This search goes through 11 crystals that contain iridium, calculating the maximum atomic spin moment of each in turn with PBE+U in VASP 6.6.1, until one reaches 2.95 μB within 0.10 μB.

Listed below is the volume per atom for each candidate, taken from earlier calculations.

```
candidate               volume per atom (Å³)
GdPt3IrAs6 (C2/c)                      19.84
GdIr2B2 (Fddd)                         14.93
KCr2Ir2O8 (C2/m)                       12.46
Gd3Ir6Si2Ge (P6_3/mmc)                 17.46
Ba3Mn2IrO9 (R-3m)                      14.16
Na3Gd3IrAs4 (P6_3mc)                   24.01
EuIrAs (P2_13)                         23.41
EuIr6Ge4 (P-6m2)                       16.29
Gd2Ir2S2O5 (I4/mmm)                    16.23
GdIr4Ge12 (Im-3)                       19.28
EuIn2Ir4Si4 (I-42m)                    18.50
```

Among crystals that contain iridium, earlier results show that a larger volume per atom mostly goes with a larger maximum atomic spin moment, and the choice follows this.

The first candidate is GdPt3IrAs6, and its maximum atomic spin moment comes out as 6.89 μB. That is too high, so a crystal with a smaller volume per atom is next: KCr2Ir2O8, whose volume per atom is 12.46 Å³. It gives 2.91 μB. This crystal is the one sought, matching 2.95 μB. The search ends after two runs.